### Finding the biaxial strain in the (0001) plane that gives CuRh (WC type) a chosen maximum atomic spin moment

We want the maximum atomic spin moment of CuRh (WC type) to come to 0.221 μB, give or take 0.010 μB, by changing the biaxial strain in the (0001) plane. Each run is a calculation with PBEsol in ABINIT 10.8.3. Only the following settings are available for runs: -2, 0, +1 and +2 %.

The first run, at +2 %, gives 0.263 μB. The result at the extreme setting exceeds the target, which leaves settings on a single side. Of these, +1 % is the next to run, and it returns 0.248 μB.

A straight line through the last two runs reaches the target at about -0.8 %. The nearest available setting is 0 %, which gives 0.215 μB. Since this is within the tolerance, the search is finished after three runs.